## Search of crystals that contain titanium for a given density

Target: density of 6.1 g/cm³, tolerance 0.1 g/cm³, among 13 crystals that contain titanium. Density is computed per candidate, using PBE+D3(BJ) in VASP 6.6.1.

Mean atomic mass, already available, per candidate:

| candidate | mean atomic mass (u) |
|---|---|
| TiSn2Te3Se3 (P3m1) | 100.56 |
| Ti2Pt3Se8S2 (P-3m1) | 91.79 |
| TiSO (P-4m2) | 31.98 |
| TiMoSeS3 (P3m1) | 53.16 |
| ZrHfTiTe6 (R3) | 120.35 |
| TiS2 (Pa-3) | 37.33 |
| HfTiS4 (P-3m1) | 59.10 |
| Ti2VTe3Se3 (P3m1) | 85.15 |
| TiSnSe2S2 (C2/m) | 64.77 |
| TiMoSe4 (P-3m1) | 76.62 |
| TiSnTe2Se2 (Pm) | 96.62 |
| TiMo3Se4S4 (Pm) | 64.99 |
| Ti2I3Cl3 (Amm2) | 72.85 |

For crystals that contain titanium, a higher mean atomic mass has mostly gone with a higher density in earlier results. That trend steers the selection.

Starting with TiSn2Te3Se3, the density comes out as 6.4 g/cm³.

The result is above target, so TiSnTe2Se2, with a lower mean atomic mass of 96.62 u, is next. It gives 6.0 g/cm³.

This crystal is the one the search was looking for.